The target is a minimum direct gap of 4.23 eV for LiI (wurtzite). A deviation of up to 0.01 eV is acceptable. We change the biaxial strain in the (0001) plane and calculate with PBE in PySCF 2.15.1. Only the following settings can be chosen for a run: -1.2, 0, +1.2 and +2.4 %.

At -1.2 %, the first calculation yields 4.34 eV. The first run sat at one end of the range of settings, and its result came out too high. That leaves settings on one side only. The next run, at +1.2 %, gives 4.23 eV. This value lies within the tolerance. The search ends after two runs.